For TiAl2 (Cmmm) I wanted the biaxial strain in the (001) plane at which the volume per atom reaches 15.898 Å³, within 0.030 Å³. I searched for it with PBEsol calculations in GPAW. The available settings are -1.5, -0.75, 0, +0.75 and +1.5 %. No runs are possible between or beyond these values.

I began with a run at 0 % and got 15.597 Å³. At this point the result was too low. It is known that stretching a crystal usually gives it more volume, and that told me which side to search on. The next setting was +1.5 %, with a result of 15.898 Å³. Since this lies within the tolerance, no further runs were needed. The search took two runs in total.